# Candidates among crystals that contain aluminium for a wanted formation energy

The target was a formation energy of -0.430 eV/atom, within 0.100 eV/atom. The candidates were 11 crystals that contain aluminium. I calculated one at a time, with r2SCAN in the unnamed code.

The table lists the volume per atom of every candidate. These values come from earlier calculations.

```
candidate,volume per atom (Å³)
NbAl2Ni (I-4m2),14.561
SrTiAl2O6 (I-42m),9.887
Al2CuIr (Heusler),13.314
NbAlO4 (P2_1),9.810
Al2GaInSb4 (Pmm2),30.617
Ta3AlRu2 (P4/mmm),16.233
Zr3Al4C6 (R-3m),12.184
GaAlN2 (P3m1),10.895
Al2PN (R3m),15.022
AlMoN2 (P3m1),11.123
TiAl2BiO6 (R32),10.079
```

Earlier results for crystals that contain aluminium show that those with a larger volume per atom mostly have a higher formation energy. I used that to pick the next candidate.

First up was SrTiAl2O6. The result was -3.077 eV/atom.

That falls short. A crystal with a larger volume per atom should help, so I ran Al2GaInSb4, whose volume per atom is 30.617 Å³. It gave -0.244 eV/atom.

That is too high, so I picked a crystal with a smaller volume per atom: Al2PN, at 15.022 Å³. It gave -0.801 eV/atom.

That is too low, so I picked a crystal with a larger volume per atom: Ta3AlRu2, at 16.233 Å³. It gave -0.294 eV/atom.

The search came up empty after four runs. For a target of -0.430 eV/atom, the results and the search rule say the volume per atom should lie between 15.022 Å³ and 16.233 Å³. No untried candidate does. Ta3AlRu2 was the closest, at -0.294 eV/atom.